### Finding the biaxial strain in the (001) plane at which Pt2Si (I4/mmm) reaches a given Drude plasma energy

Which biaxial strain in the (001) plane gives Pt2Si (I4/mmm) a Drude plasma energy of 7.0 eV, within 0.1 eV? Runs with r2SCAN in the unnamed plane-wave code settle the question. Calculations are available only at the following settings: -3, -1.5, 0, +1.5 and +3 %.

The run at +3 % comes first and gives 6.8 eV. A value that is too low at an extreme setting leaves one direction open. The search moves to 0 %, which gives 7.4 eV. By a linear estimate, the target lies at about +2.0 %. The next run uses the nearest available setting, +1.5 %, and gives 7.0 eV. With 7.0 eV at +1.5 %, the target of 7.0 eV is met after three runs.

All runs, in the order performed, are collected in the table below.

| strain (%) | Drude plasma energy (eV) |
|---|---|
| 3 | 6.8 |
| 0 | 7.4 |
| 1.5 | 7.0 |